Setting the volume per atom of MnHO2 (P2_1/c) by adjusting the pressure

We want the pressure at which MnHO2 (P2_1/c) has a volume per atom of 7.599 Å³, give or take 0.040 Å³, and find it with PBEsol in VASP 6.6.1. Any answer must be taken from the settings that can actually be run, which are 0, 4, 8 and 16 GPa.

At 16 GPa, the first value obtained is 7.240 Å³. As pressure lowers the volume per atom, and the result so far is too low, 8 GPa is tried next. It yields 7.614 Å³. This meets the target of 7.599 Å³ within the tolerance, so no further runs are needed. Interpolated between the runs, the setting for exactly 7.599 Å³ is about 8.32 GPa.